At which share of S replaced by Se does the lattice parameter a of BiSCl (Pnma) come to 7.619 Å, within 0.020 Å? Calculations with vdW-DF-C09, performed in SIESTA 5.4.2, are used to answer this. Only the following settings can be evaluated: 0, 25, 75 and 100 %.

The first run, at 100 %, gives 6.895 Å.

With the first run at the limit of the range giving too low a value, the remaining settings all lie on one side of it. Of these, 25 % is taken next. The result is 7.606 Å. This is within the tolerance of the target, and the search ends.